## Selection of crystals that contain cobalt by density of states near the Fermi level

This memo describes a search among 10 crystals that contain cobalt for one with a density of states near the Fermi level of 0.967 states/eV per atom, within 0.030 states/eV per atom. Candidates are calculated one by one with vdW-DF2 in SIESTA. Structural relaxation was carried out in advance with PBEsol, not with the method used for the values reported here.

Each candidate is listed below together with its known mean atomic mass.

```
candidate   structure  mean atomic mass (u)
CoRuSi4        P4/mmm                    45
FeCo2Ni4Au       Pmm2                    76
ZrCo2Si2       I4/mmm                    53
Al2Co3Cu3        Amm2                    53
FeCo2Ni4Ag       Pmm2                    65
MnCo2Si       Heusler                    50
CoNiSi2          P2_1                    43
CoNiSiGe       Pmc2_1                    55
Co4Ni            C2/m                    59
CoRh        NiAs type                    81
```

For crystals that contain cobalt, earlier results indicate that the density of states near the Fermi level is mostly higher where the mean atomic mass is higher. This trend is used to select the next candidate.

The first candidate is CoNiSi2, whose density of states near the Fermi level comes out as 0.400 states/eV per atom. The result lies below the target, so FeCo2Ni4Ag is taken next because of its higher mean atomic mass of 65 u. It gives 0.881 states/eV per atom. Since the result falls short of the target, the next candidate should have a higher mean atomic mass. This is FeCo2Ni4Au (76 u), which gives 0.950 states/eV per atom. The search is therefore complete, with this crystal as the result after three runs.